BPO4 (I-4): solving for the biaxial strain in the (100) plane that yields a given density

This search looks for the biaxial strain in the (100) plane that brings the density of BPO4 (I-4) to 2.90 g/cm³ within 0.01 g/cm³, using UPET with PET-OMAD-S+D3(BJ). Only the following settings are available for runs: -1.5, 0, +1.5 and +3 %.

Our first setting is 0 %, which gives 2.81 g/cm³. So far the value is too low, and stretching a crystal usually lowers its density. That points to -1.5 % as the next setting, and it gives 2.90 g/cm³. That is close enough to 2.90 g/cm³, and the search ends after two runs.